Among 11 crystals of space group Cm, we look for a minimum direct gap of 0.871 eV, within 0.070 eV. Calculations with PBEsol in GPAW 26.7.0 handle one candidate at a time. Previous work has computed the formation energy for each candidate. The table collects these values.

```
candidate      formation energy (eV/atom)
NaLiY2Se4                           -1.69
Ba4Y2ScInSe10                       -1.78
HfSn3O8                             -2.07
NaLiY2Te4                           -1.28
Si10GeSn                             0.05
Ba3Al2SnO8                          -2.55
Al2In3SbAs4                         -0.23
Y3Sc2InN6                           -1.55
MgTiO3                              -2.91
Cs3Rb5O4                            -0.99
Cd5HgSe3S3                          -0.53
```

Among crystals of space group Cm, a higher formation energy usually goes with a smaller minimum direct gap. The search uses this as a guide. First up is NaLiY2Se4, with a result of 1.402 eV. That is too high, so the next candidate should have a higher formation energy. The choice is Cs3Rb5O4, whose formation energy is -0.99 eV/atom. It gives 0.529 eV. Following a straight line through the last two points leads to a formation energy of about -1.26 eV/atom. Among the remaining crystals, NaLiY2Te4 is closest, at -1.28 eV/atom. It yields 0.913 eV. It lies within the tolerance, so this is the crystal that was sought. The search took three runs.